Strain along [0001] under uniaxial stress and the Drude plasma energy of ScTe (NiAs type)

Using PBEsol in the unnamed code, I searched for the strain along [0001] under uniaxial stress at which ScTe (NiAs type) has a Drude plasma energy of 3.30 eV, within 0.01 eV. I can only run the calculation at the following settings: -2.4, -1.2, 0, +1.2 and +2.4 %.

At 0 %, the first run gives 3.23 eV. Too low, but from one run alone I could not tell which way to move. A second run at -1.2 % gives 3.19 eV. A straight line through the last two runs reaches the target at about +2.1 %. The nearest setting available is +2.4 %, which gives 3.29 eV. I accepted this value, since it lies within the tolerance, and made no further runs.

For reference, I give every run in the table below, in the order of calculation.

| strain (%) | Drude plasma energy (eV) |
|---|---|
| 0 | 3.23 |
| -1.2 | 3.19 |
| 2.4 | 3.29 |